Finding the biaxial strain in the (001) plane that gives TiSiGe (C2/c) a target strain normal to the plane

The question is at which biaxial strain in the (001) plane the strain normal to the plane of TiSiGe (C2/c) reaches −0.447 %, within 0.050 %. I answered it with PBEsol calculations in VASP. For this one, runs can be done at -1.6, -0.8, +0.8 and +1.6 % and nowhere in between.

A first calculation at −0.8 % comes out at 0.242 %. At this point the result is too high. The physics helps here: a crystal that is stretched in a plane usually gets thinner across it. So +0.8 % is the sensible next step, and it returns −0.231 %. A straight line through the last two runs reaches the target at about +1.53 %. The nearest available setting is +1.6 %, which gives −0.455 %. The result is within the tolerance around the target, which ends the search after three runs.